The question was which of 15 crystals of space group P4/mmm had a mean nearest-neighbour distance of 3.05 Å, within 0.03 Å. We calculated the mean nearest-neighbour distance one candidate at a time, with r2SCAN in the unnamed plane-wave code.

The mean atomic mass was already known for every candidate. It is listed below.

| candidate | mean atomic mass (u) |
|---|---|
| CaSn3Se2S2 | 77.3 |
| TaAl2Cu | 74.6 |
| SnPbSeS | 109.2 |
| Na4Cd2CS2 | 43.7 |
| TiTaAl5Mo | 57.5 |
| Al3Co | 35.0 |
| Fe2Ni2N | 48.6 |
| Sc3GaN4 | 32.6 |
| LaMg2TaO6 | 46.4 |
| Rb4Cd2CS2 | 71.4 |
| Ba3ZrSn2O9 | 59.0 |
| K4Cd2CS2 | 50.8 |
| HfZnBi | 151.0 |
| AlNi2Ge | 54.2 |
| InPd2Sn | 111.6 |

We relied on a trend seen in crystals of space group P4/mmm. Where the mean atomic mass was higher, the mean nearest-neighbour distance was mostly larger too. The next candidate was picked on that basis. First came SnPbSeS. Its mean nearest-neighbour distance was 3.00 Å. The value fell short, so we moved to a higher mean atomic mass. InPd2Sn, at 111.6 u, gave 2.84 Å. The result for InPd2Sn moved away from the target. This went against the rule of thumb. So mean atomic mass was not all that counted. The search went on. To raise the result, the next crystal has a higher mean atomic mass: HfZnBi, at 151.0 u. Its calculation gives 3.05 Å. The crystal matched the target. We stopped here.